Here the target is a band gap of 2.607 eV for Li2WSnO6 (P4/m), within 0.020 eV, and the quantity we vary is the pressure. Calculations are done with PBEsol in the unnamed plane-wave code. Keep in mind that calculations are available only at 0, 2.5, 5 and 10 GPa, so the answer has to be one of these settings.

The first run, at 0 GPa, gives 2.240 eV. A value that is too low at an extreme setting leaves only one direction open. Accordingly, 5 GPa was examined next, and it gave 2.435 eV. A straight line through the last two runs reaches the target at about 9.4 GPa. The nearest available setting is 10 GPa, which gives 2.609 eV. That is within the tolerance, which ends the search after three runs.